Which of the crystals of space group P-4m2 has the wanted band gap

We look for a crystal among 9 crystals of space group P-4m2 with a band gap of 0.4 eV. A result within 0.1 eV counts. Each candidate is calculated on its own with AM05 in Elk 10.4.9. The structures used here come from an earlier relaxation with PBEsol. We already know the mean atomic mass for all candidates. The table shows these values.

```
candidate	mean atomic mass (u)
CuAgCl2	60.6
ScTaO4	48.3
GaAlP2	39.7
Ca3Zr3Sn2C2	65.5
LaTaO4	64.0
Ga3InSb4	101.4
Ga3InP4	56.0
YTaO4	55.6
ZrHfO4	55.6
```

Among crystals of space group P-4m2, a higher mean atomic mass mostly goes with a smaller band gap. This is known from earlier results. It guided my choice.

Our first candidate is Ca3Zr3Sn2C2, with a calculated band gap of 0.0 eV. The result is below the target. The next candidate should have a lower mean atomic mass. We choose CuAgCl2, at 60.6 u. It gives 0.4 eV. That matches the target of 0.4 eV within the tolerance. The search ends with this crystal.